Target: a maximum gap near the Fermi level of 0.507 eV, within 0.040 eV, among 8 point defects in crystals that contain aluminium. Candidates are calculated sequentially with PBE in ABINIT 10.8.3. Each candidate's distance to the site's neighbours has already been calculated. The values are summarised in the table below.

| candidate | crystal structure | defect | mean distance to neighbours (Å) |
|---|---|---|---|
| ScAlGaN3 | P3m1 | 16.7% S | 2.382 |
| Al3GaB2P6 | Cm | Sn-doped, cell of 36 atoms | 2.486 |
| AlGa2N3 | P3m1 | As-doped, cell of 36 atoms | 2.313 |
| AlGa3As2P2 | Pmm2 | 16.7% Cd | 2.591 |
| Al5GaN6 | P3m1 | 20% Si | 1.865 |
| AlIn3P4 | P-42m | 25% Se, −2.4% biaxial strain in the (001) plane | 2.671 |
| InAlN2 | P3m1 | Cd-doped, cell of 36 atoms | 2.287 |
| GaAlP2 | R3m | 14.3% Si | 2.304 |

For point defects in crystals that contain aluminium, earlier calculations indicate that a smaller maximum gap near the Fermi level mostly accompanies a larger distance to the site's neighbours. The candidates are ranked accordingly.

1. The calculation for AlGa3As2P2 with 16.7% Cd, the first candidate, yields a maximum gap near the Fermi level of 0.775 eV.
2. The result lies above the target. We therefore move to a larger distance to the site's neighbours and try AlIn3P4 with 25% Se (2.671 Å), which gives 0.513 eV.

The value is close enough to 0.507 eV, so this is the crystal required.